## Tuning the band gap of AlN (wurtzite) by adjusting the pressure

Our target is a band gap of 4.339 eV for AlN (wurtzite), within 0.010 eV, and the setting to vary is the pressure. Each run is a PBEsol calculation in VASP. The calculations can only be run at a fixed set of settings, however: 0, 1.5, 3, 4.5 and 6 GPa.

A first calculation at 0 GPa comes out at 4.112 eV. The search began at an extreme setting, and the result came out too low. That leaves settings on one side only. Trying 1.5 GPa next gives 4.173 eV.

If the last two results are joined by a straight line, the target lies at about 5.6 GPa. The nearest setting available, 6 GPa, gives 4.346 eV. The result is within the tolerance, so the search finishes after three runs.